**Search for a specified mean nearest-neighbour distance in crystals of space group Pmm2**

The aim is to find, among 13 crystals of space group Pmm2, one whose mean nearest-neighbour distance equals 3.06 Å within 0.03 Å. Candidates are calculated one at a time with PBEsol, using VASP 6.6.1. The mean atomic mass, known beforehand for all candidates, is given in the table below.

```
candidate      mean atomic mass (u)
Mg2ZnHgTe3S                      91
TiVSi2                           39
CuRu3                            92
BaZrHfPbO6                       71
Sr2Mn2SiGe                       64
CoNi3Si2Ge2                      55
LaCeAu2Bi2Sb2                   167
GaInBiP                         106
CaMgAsI                          67
Ge5C3                            50
Fe5Ni4AgPt2                      84
Ag5PdSn2                        110
Ta3Zn                           152
```

For crystals of space group Pmm2, earlier results indicate that the mean nearest-neighbour distance is mostly larger where the mean atomic mass is higher. This trend guides the search.

The first candidate is Sr2Mn2SiGe, with a calculated mean nearest-neighbour distance of 2.74 Å.

The value is too low. We therefore turn to Ag5PdSn2, whose mean atomic mass is higher at 110 u, and obtain 2.85 Å.

This is below the target, so a crystal with a higher mean atomic mass is next: Ta3Zn, with 152 u. It gives 2.81 Å.

Against the rule of thumb, Ta3Zn leads away from the target, indicating that the mean atomic mass alone does not decide the result. We continue the search. Being below the target, the result calls for a higher mean atomic mass. The next candidate, LaCeAu2Bi2Sb2 at 167 u, gives 3.05 Å.

It is the crystal that was looked for, and the search ends here.